### Matching a required density within a set of crystals that contain selenium

Candidates: 17 crystals that contain selenium. Wanted: a density of 5.15 g/cm³, allowing 0.10 g/cm³. Each is calculated in turn with PBE+D3(BJ) in the unnamed code. The mean atomic mass of each candidate is already known:

```
candidate      structure  mean atomic mass (u)
Ga8Te2SeS5          P3m1                  65.8
VMnSe2S2           P-6m2                  54.7
Nb3WSe4S4             P1                  75.6
NbSn2Se2S4          P3m1                  68.5
ZrHf2TeSeS4           Cm                  87.0
ReMo3Te3Se2S3         Cm                  92.6
PtSeS                 Cm                 102.0
Ga9In3Te2SeS9       P31m                  66.4
W2Mo2Se7S             Cm                  95.4
TiSeS               C2/m                  53.0
HfSnSe4            P-3m1                 102.2
MoSeS                 Cm                  69.0
TiSe2          CdI2 type                  68.6
Ga2In2TeSe3          R3m                  91.7
Hf2Sn2Se7S            Cm                  98.3
ZnPbTeSe            Pmm2                 119.8
ScInSe3             P3m1                  79.3
```

For crystals that contain selenium, a higher mean atomic mass has mostly gone with a higher density in earlier results. This guides the choice here. For Ga8Te2SeS5, taken first, the calculated density is 4.57 g/cm³. Too low, so next a crystal with a higher mean atomic mass: Nb3WSe4S4 (mean atomic mass 75.6 u), which gives 6.35 g/cm³. From a linear estimate the target should lie at a mean atomic mass of about 69.0 u. The nearest candidate still untried is MoSeS, at 69.0 u, which gives 6.18 g/cm³. Result above target. Next candidate Ga9In3Te2SeS9, whose mean atomic mass of 66.4 u is lower. It gives 4.51 g/cm³. Since the last result is too low, tried TiSe2 (a higher mean atomic mass, 68.6 u) and got 5.55 g/cm³. Too high, so next a crystal with a lower mean atomic mass: NbSn2Se2S4 (mean atomic mass 68.5 u), which gives 5.17 g/cm³. Match found: this is the crystal that was looked for. Search closed.